## The maximum zone-centre phonon frequency without LO shift of WMoSe4 (P-6m2) as a function of biaxial strain in the (0001) plane

The aim here is to find the biaxial strain in the (0001) plane at which the maximum zone-centre phonon frequency without LO shift of WMoSe4 (P-6m2) reaches 342 cm⁻¹, within 1 cm⁻¹. The calculations use PBE+D3(BJ) in GPAW 26.7.0. Only the settings -1.2, 0, +1.2 and +2.4 % were available for the calculations.

The first run, at 0 %, gives 350 cm⁻¹. That is too high, and one run does not tell us which way to go, so a second run follows at +1.2 %. It gives 346 cm⁻¹. The straight line through the last two points meets the target at roughly +2.4 %. At +2.4 %, the closest available setting, the result is 342 cm⁻¹. The result is within the tolerance, so the search is complete after three runs in total.